At which biaxial strain in the (0001) plane does GaGe2SbTe5 (P3m1) attain a volume per atom of 28.675 Å³, to within 0.030 Å³? This was determined from rev-vdW-DF2 calculations performed with VASP. Calculations are available only at the following settings: -1.5, -0.75, 0, +0.75 and +1.5 %.

An initial calculation at 0 % yields 28.393 Å³. Because stretching a crystal usually gives it more volume, a value that is too low indicates on which side the target lies. The next run was therefore made at +0.75 % and yielded 28.571 Å³.

A straight line through the last two runs reaches the target at about +1.19 %. The nearest available setting, +1.5 %, gives 28.734 Å³. Although the target of 28.675 Å³ is bracketed by the results at the adjacent settings +0.75 % and +1.5 %, neither result lies within the tolerance. Of the two, +1.5 % comes closest, giving 28.734 Å³. Interpolating linearly between them places the target near +1.23 %.